The study seeks the pressure at which SiGe (Cm) has a lattice parameter a of 14.213 Å, within 0.010 Å. We run optB88-vdW in CP2K to find it. Runs are available at 0, 1, 2 and 3 GPa and at no other setting.

The first run, at 3 GPa, gives 14.054 Å.
The value so far is too low. Since pressure usually shortens the lattice parameters, the search moves to 2 GPa, which gives 14.131 Å.
Drawing a straight line through the last two results places the target near 0.9 GPa. We take 1 GPa, the nearest setting we can use, and obtain 14.212 Å.
The result lies within the tolerance, which ends the search after three runs.

The following table records all runs of this study in the sequence in which we perform them.

```
pressure (GPa)   a (Å)
3               14.054
2               14.131
1               14.212
```